Tuning the band gap of AlN (wurtzite) by share of Al replaced by B

The band gap of AlN (wurtzite) is to reach 4.77 eV, within 0.04 eV, by choice of the share of Al replaced by B. Runs use PBEsol in VASP. The settings open to calculation are 0, 33.3, 66.7, 83.3 and 100 %, and no others.

At 83.3 % the result is 4.92 eV.

This is too high, and one run does not show which way to go. A second run at 33.3 % gives 4.54 eV.

The last two runs, joined by a straight line, put the target at about 64 %. The run at 66.7 %, nearest available, gives 4.76 eV.

The result is within the tolerance, and the search stops.